Using PBE as run in VASP, calculations are performed for Ba3ZrTi2O9 (Amm2) at several values of the biaxial strain in the (100) plane until its minimum direct gap lies within 0.02 eV of 3.41 eV. Only the settings 0, +1, +2 and +3 % are available for the runs.

At +1 %, the first run gives a value of 3.19 eV.

Because the result is too low and a single run cannot reveal the direction to take, a further calculation follows at +3 %. It gives 3.41 eV. This result lies close enough to the target, so no further runs are needed.